Aim: find the biaxial strain in its plane at which AsP (single layer) has a minimum direct gap of 0.833 eV, within 0.020 eV. The runs use PBEsol in Quantum ESPRESSO. We can run at -1.5, -0.75, 0, +0.75 and +1.5 % and at no other settings.

At 0 % the calculation returns 0.700 eV.

As the value is too low and a single run gives no direction, the next run is at +1.5 %. It comes out at 0.833 eV.

That is near enough to 0.833 eV. Search finished after two runs.